The question addressed here is which biaxial strain in the (111) plane gives W (bcc) an in-plane stress of -4.95 GPa, with a tolerance of 1.00 GPa. The answer is obtained from r2SCAN calculations in the unnamed code. Calculations are available only at the following settings: -2, -1, +1 and +2 %.

A first calculation is carried out at +1 %. It gives 5.17 GPa. With the value too high, the relation that more stretching needs more tensile stress determines the side on which to continue. The run at -2 % returns -11.36 GPa. A straight line through the last two runs reaches the target at about -0.8 %. The nearest available setting is -1 %, which gives -5.48 GPa. The deviation from -4.95 GPa is within the tolerance. The search is therefore complete after three runs.